## Finding the strain along [001] under uniaxial stress at which AlIn2N3 (Imm2) reaches a target minimum direct gap

Sought: the strain along [001] under uniaxial stress that brings the minimum direct gap of AlIn2N3 (Imm2) to 0.599 eV, within 0.004 eV. Each run uses PBEsol in VASP 6.6.1. The available settings are -3.6, -2.4, -1.2 and 0 %. No other setting can be run.

The search begins at 0 %, with a result of 0.540 eV. The search began at the limit of the available settings, and the result there was too low. With only one direction left open, the next run took -1.2 % and returned 0.569 eV.

A linear estimate puts the target at roughly -2.4 %, so the next run is at -2.4 %, the closest setting. It gives 0.597 eV. This is within the tolerance. The search is complete after three runs.